### Searching among crystals of space group P-6m2 for a wanted bulk modulus

Among 13 crystals of space group P-6m2, one with a bulk modulus of 241.4 GPa is wanted. Results within 9.0 GPa count as a match. The bulk modulus comes from PBEsol calculations in VASP 6.6.1, done for one candidate after another.

We begin with known values. The following table gives the volume per atom of each candidate from earlier calculations.

```
candidate  volume per atom (Å³)
Mg5HgO6                    12.4
NbCo6W                     11.3
La2LuScO6                  15.3
KSr2AsI2                   37.0
BaCuAs                     24.1
MgPbSeS                    23.0
Mo2AsP                     15.0
ZrHfC2                     12.4
MgBe7                       9.6
TiNbCN                     12.0
Al2SbAs                    20.5
CuRu3                      13.1
Ta4NbP5                    15.5
```

Earlier results for crystals of space group P-6m2 show a trend. Those with a larger volume per atom mostly have a lower bulk modulus. We use this to guide the choice.

1. I started with NbCo6W. The calculation gives 289.8 GPa.
2. The last result is above the target. So I looked for a larger volume per atom. La2LuScO6 has a volume per atom of 15.3 Å³ and gives 143.6 GPa.
3. The value lies below the target. A crystal with a smaller volume per atom is therefore next. This is TiNbCN, at 12.0 Å³. The result is 244.0 GPa.

The target of 241.4 GPa is met within the tolerance. The search over crystals took three runs.